The task is to find the biaxial strain in the (0001) plane that puts the density of BaSrZr2O6 (R3m) at 5.65 g/cm³, with a tolerance of 0.01 g/cm³. We calculate with PBEsol, using VASP 6.6.1. The available settings are 0, +0.75, +1.5 and +2.25 %. There are no runs at any other setting.

The first calculation, at 0 %, yields 5.80 g/cm³. We know that stretching a crystal usually lowers its density. With the current value too high, that points to +0.75 %, and the run there gives 5.75 g/cm³. Draw a straight line through the last two points: it hits the target near +2.25 %. We take +2.25 %, the closest setting, and get 5.65 g/cm³. This lies within the tolerance of the target, and the search is done.

The table below repeats each run from the text above, in chronological order.

```
strain (%)  density (g/cm³)
0                      5.80
0.75                   5.75
2.25                   5.65
```